We look for the biaxial strain in the (0001) plane that gives Al4GaAs4P (R3m) a mean nearest-neighbour distance of 2.4194 Å, within 0.0020 Å. Each run is a GFN1-xTB calculation in tblite 0.8.0. Pick the setting from this list: -2, -1, 0, +1 and +2 %. Other values cannot be run.

Run 1 is at 0 %. We get 2.4104 Å. With +2 % we get 2.4233 Å. We chose this setting because the last value was too low and stretching a crystal usually moves its atoms apart. We draw a straight line through the last two results. It meets the target at about +1.4 %. We run at +1 %, the closest setting we have, and get 2.4186 Å. The result is within the tolerance. The search is done.

For reference, the table below lists the runs in the order in which they were carried out.

```
strain (%)  mean nearest-neighbour distance (Å)
0                                        2.4104
2                                        2.4233
1                                        2.4186
```